The aim was to find the strain along [001] under uniaxial stress at which the maximum zone-centre phonon frequency without LO shift of Al2AsP (P-4m2) reached 425.3 cm⁻¹, within 0.8 cm⁻¹. This was determined by calculations with LDA in VASP. The runs were restricted to the following settings: -3, -1.5, 0, +1.5 and +3 %.

At 0 %, the starting point, the result was 418.7 cm⁻¹. The result was too low, and by itself it could not show the direction to take. A run at +3 % followed and gave 410.1 cm⁻¹.

From the last two runs, a linear estimate placed the target at roughly -2.3 %. The nearest setting available was -3 %, which gave 425.6 cm⁻¹. The result lay within the tolerance around the target of 425.3 cm⁻¹, so no further run was made.